We had 11 crystals that contain lithium and wanted one with a band gap of 4.098 eV, give or take 0.200 eV. Each candidate took its own WC calculation in GPAW, one after the other. The structures we used had already been relaxed with PBEsol, a different method from the one used here. We already had the mean atomic mass for each candidate, as the table below shows.

```
candidate,mean atomic mass (u)
Li4ZrO4 (Cmcm),20
NaLiLa2Sn4O12 (Pm),49
LiGaGe (P6_3mc),50
LiAg3 (I4/mmm),83
LiSbSe2 (I4_1/amd),72
LiGaO2 (R-3m),27
LiFeP (P4/nmm),31
LiLaPbP2 (Pmmm),83
Li9BiSb2 (Immm),43
LiPbBO4 (I-4),41
Li8ZrO6 (R-3),16
```

Among crystals that contain lithium, earlier results showed a higher mean atomic mass mostly going with a smaller band gap, and that guided which candidate we picked.

We started with Li8ZrO6, which gave 4.958 eV. That was too high, so the next crystal had a higher mean atomic mass. It was LiGaO2, with 27 u, and it gave 4.001 eV. That result met the target, and we were done after two runs.